I sought, among 12 films with (110) faces, a crystal with an ionisation energy of 3.84 eV within 0.20 eV. The ionisation energy was computed with LDA in SIESTA, one candidate at a time. Before these calculations, I relaxed the structures with a different method, PBEsol.

Earlier calculations provide the band gap of every candidate, and I collect them here.

| candidate | crystal structure | film | band gap (eV) |
|---|---|---|---|
| ZrHfO4(110) | I4_1/a | 5.4 Å | 2.81 |
| ScN(110) | rock salt | 9.5 Å | 0.30 |
| SiO2(110) | rutile | 11.8 Å | 3.83 |
| SiGeO4(110) | C222_1 | 10.0 Å | 3.68 |
| Y2Si2O7(110) | C2/m | 16.1 Å | 4.27 |
| HfTiSe4(110) | I4_1/amd | 6.2 Å | 0.83 |
| ScNiSb(110) | half-Heusler | 19.2 Å | 0.17 |
| NaPN2(110) | I-42d | 7.0 Å | 2.82 |
| Si2N2O(110) | Cmc2_1 | 18.8 Å | 3.73 |
| TlCuSe2(110) | I-42d | 6.2 Å | 0.32 |
| HfSiO4(110) | I4_1/amd | 11.6 Å | 4.45 |
| Mg3ClF5(110) | – | 10 Å, Cl at the surface | 2.47 |

Earlier results for films with (110) faces show that those with a larger band gap mostly have a higher ionisation energy. I use this to guide the choice of the next candidate.

The search starts with NaPN2(110). Its ionisation energy is 5.36 eV. The result is above the target. Moving to a smaller band gap, I took HfTiSe4(110), at 0.83 eV, which gives 6.13 eV. Against the tendency I had assumed, HfTiSe4(110) moves the value away from the target. This shows that the band gap does not determine everything. The search continues. As the value is too high, I went on to ScNiSb(110), whose band gap of 0.17 eV is smaller. The calculation gives 3.86 eV. The search is over: this is the crystal that meets the target of 3.84 eV.